# On locating a prescribed volume per atom among crystals that contain aluminium

Among 12 crystals that contain aluminium, a crystal is sought whose volume per atom is 18.153 Å³, to within 0.500 Å³. For this purpose the volume per atom is calculated candidate by candidate with PET-OMat-S using UPET. Values of the mean atomic mass, known beforehand for every candidate, are collected in the following table.

```json
[
  {"candidate": "Al3Ga2As3N2", "structure": "Cm", "mean atomic mass (u)": 47.3},
  {"candidate": "AlIn3P4", "structure": "R3m", "mean atomic mass (u)": 61.9},
  {"candidate": "AlGa3In2P6", "structure": "Pm", "mean atomic mass (u)": 54.3},
  {"candidate": "GaAlAs2", "structure": "C2", "mean atomic mass (u)": 61.6},
  {"candidate": "Al5B2N7", "structure": "R3m", "mean atomic mass (u)": 18.2},
  {"candidate": "AlH3", "structure": "Fd-3m", "mean atomic mass (u)": 7.5},
  {"candidate": "AlBiAsP", "structure": "P3m1", "mean atomic mass (u)": 85.5},
  {"candidate": "TiAl3Ni4", "structure": "Im-3m", "mean atomic mass (u)": 45.4},
  {"candidate": "Sc3Al3Ga2Ru", "structure": "P-62m", "mean atomic mass (u)": 50.7},
  {"candidate": "MnAl2FeSn2", "structure": "P-4m2", "mean atomic mass (u)": 67.0},
  {"candidate": "AlSiP", "structure": "P3m1", "mean atomic mass (u)": 28.7},
  {"candidate": "Y2AlBiO6", "structure": "Fm-3m", "mean atomic mass (u)": 51.0}
]
```

For crystals that contain aluminium, a higher mean atomic mass has mostly been found to go with a larger volume per atom in earlier results, and the choice of the next candidate is guided accordingly.

For the first candidate, AlBiAsP, the calculation gives 28.262 Å³. This result is too high, so a crystal with a lower mean atomic mass is taken next: Al3Ga2As3N2, with a mean atomic mass of 47.3 u. It gives 17.836 Å³. The result lies within the tolerance of the target, so this is the crystal that was looked for, and the search is concluded after two runs.